For MgCN2 (R-3m), I'm looking for the biaxial strain in the (0001) plane that gives a density of 2.25 g/cm³ ± 0.01 g/cm³, using BLYP in VASP 6.6.1. The runs are limited to the following settings: -1.2, 0, +1.2 and +2.4 %.

At 0 % the result is 2.34 g/cm³. Stretching a crystal usually lowers its density. Given that the value is too high, +1.2 % is the sensible next setting, and it gives 2.30 g/cm³. A straight line through the last two runs reaches the target at about +2.7 %. The nearest available setting is +2.4 %, which gives 2.25 g/cm³. That is within the tolerance, so the search stops here.